Finding the biaxial strain in the (001) plane at which Mn3Co2Ni (P4/mmm) reaches a target density

For Mn3Co2Ni (P4/mmm), the biaxial strain in the (001) plane giving a density of 7.780 g/cm³ within 0.010 g/cm³ is located with PBE calculations in VASP. The accessible settings are limited to -1.6, -0.8, 0, +0.8 and +1.6 %.

A first run at -0.8 % gives 7.973 g/cm³. The current value is too high, and stretching a crystal usually lowers its density. Accordingly, +0.8 % is tried next and yields 7.847 g/cm³.

From a straight line through the last two results, the target lies at about +1.65 %. We run at +1.6 %, the nearest setting available, and obtain 7.782 g/cm³. The result matches the target of 7.780 g/cm³ within tolerance, and no further runs are needed.

The runs described above are summarized in the following table, in order of execution.

```
strain (%)	density (g/cm³)
-0.8	7.973
0.8	7.847
1.6	7.782
```